Solving for biaxial strain in the (110) plane: the volume per atom of CdS (zinc blende)

The task: find the biaxial strain in the (110) plane at which CdS (zinc blende) has a volume per atom of 25.4 Å³, to within 0.1 Å³. We compute with Stillinger-Weber in LAMMPS. Only -0.75, 0, +0.75 and +1.5 % are available as settings for the runs.

A first run at 0 % returns 24.8 Å³.

We know that stretching a crystal usually gives it more volume. With the current value too low, this points to +1.5 %, which yields 25.4 Å³. We accept this result, since it falls within the tolerance around the target 25.4 Å³. The search ends after two runs.